## The mean nearest-neighbour distance of crystals that contain aluminium and the choice of a crystal

Among 11 crystals that contain aluminium, we look for one whose mean nearest-neighbour distance is 2.50 Å, to within 0.03 Å. Each candidate is calculated in turn with PBEsol, using VASP.

The mean atomic mass is already known for all candidates. It is listed in the following table.

| candidate | structure | mean atomic mass (u) |
|---|---|---|
| AlGa3InAsP4 | Cm | 54.98 |
| TiAl2Co2Ni | P-4m2 | 46.40 |
| LaAl2Ga5O12 | R3 | 36.67 |
| MgAl2O4 | I4/mmm | 20.32 |
| AlGaAg2S4 | I-42m | 55.09 |
| ZnAlInO4 | Imma | 38.74 |
| La2AlInSiGe | Imm2 | 86.72 |
| Y2Sc2AlInP6 | P2/m | 49.61 |
| ScAlN2 | Pmm2 | 24.99 |
| Al2CoCu2 | R3m | 48.00 |
| VAlC2 | P6_3mc | 25.49 |

Within crystals that contain aluminium, earlier results show a higher mean atomic mass mostly paired with a larger mean nearest-neighbour distance, and this is what guides the choice here.

First we calculate Y2Sc2AlInP6, which gives 2.67 Å. The result lies above the target. We therefore turn to a crystal with a lower mean atomic mass, namely ZnAlInO4 (38.74 u), and obtain 1.97 Å. A straight line through the last two results puts the target at a mean atomic mass of about 46.97 u. Of the remaining candidates, TiAl2Co2Ni comes nearest, at 46.40 u, and it gives 2.33 Å. By a linear estimate the target should lie at a mean atomic mass of about 50.02 u. No remaining candidate is closer than Al2CoCu2, at 48.00 u, and its result is 2.50 Å. This crystal is therefore the one we were looking for.